An effective hole mass of 0.88 mₑ, to within 0.05 mₑ, is wanted from among 11 crystals of space group R-3m. The effective hole mass is worked out in the unnamed plane-wave code with r2SCAN, one crystal at a time. Crystal structures were relaxed with PBEsol before these calculations.

The table lists the band gap for each candidate, taken from earlier calculations.

| candidate | band gap (eV) |
|---|---|
| MgPb6Se7 | 0.5 |
| Zr2Hf2SnO10 | 3.4 |
| Zr2Hf2GeO10 | 2.9 |
| CdPb3Te4 | 0.5 |
| MgGeN2 | 3.0 |
| Zr4TiO10 | 2.5 |
| Zr4SiO10 | 2.9 |
| ZnPb6Te7 | 0.4 |
| Mg3Zn2O5 | 3.1 |
| Zr4HfO10 | 4.0 |
| ZnPb6Se7 | 0.3 |

Earlier results for crystals of space group R-3m show that those with a larger band gap mostly have a larger effective hole mass. This guides the choice here, though the rule is drawn from crystals of space group R-3m only.

1. The first candidate is Zr2Hf2GeO10, with an effective hole mass of 1.41 mₑ.
2. That is too high, so next comes a crystal with a smaller band gap: Zr4TiO10, at 2.5 eV. It gives 0.87 mₑ.

This is the crystal in question, and the search ends.